Which of 11 crystals of space group Cm has a shear modulus of 53.37 GPa (tolerance 1.00 GPa)? Candidates are evaluated sequentially with MACE-MPA-0 in MACE. The volume per atom of the candidates, known from previous calculations, is listed below.

| candidate | volume per atom (Å³) |
|---|---|
| MgZn4CdO6 | 13.047 |
| Zn4Cd2Se3S3 | 23.850 |
| Sc2NbSbO8 | 14.140 |
| La3ScO6 | 16.841 |
| BaSrAlGa7 | 22.458 |
| Zr2SnPb3O9 | 14.997 |
| MgZn2Te2Se | 29.162 |
| Ga2In3As3N2 | 21.033 |
| ZrSi3Ge2C2 | 15.024 |
| In6Sb5As | 35.016 |
| CdPb3Te2Se2 | 31.086 |

Previous results for crystals of space group Cm establish a tendency for the shear modulus to be lower where the volume per atom is larger. The search makes use of this. The search starts with CdPb3Te2Se2: 15.64 GPa. The result is too low. Next is a crystal with a smaller volume per atom: Sc2NbSbO8, with 14.140 Å³. It gives 53.30 GPa. This is the crystal that was sought, and the search ends.